Tuning the formation energy of Ga2O3 (R-3c) by share of Ga replaced by Gd

Question: at which share of Ga replaced by Gd does the formation energy of Ga2O3 (R-3c) come to −2.932 eV/atom, within 0.070 eV/atom? I answer it with MACE-MPA-0 calculations in MACE. Runs are possible at 0, 25, 50, 75 and 100 % only.

Starting point 50 %. Result: −2.775 eV/atom.

That is above the target. I cannot yet tell the direction, so I run 25 % as well. Result: −2.331 eV/atom.

The step went the wrong way. At 100 %, on the other side, I get −3.588 eV/atom.

The results at 50 % and 100 % bracket the target. At 75 %, between them, I get −3.128 eV/atom.

I found no setting within the tolerance. Between the neighbours 50 % and 75 % the result passes −2.932 eV/atom, at about 61 % if I draw a straight line. The nearer of the two is 50 %, with −2.775 eV/atom.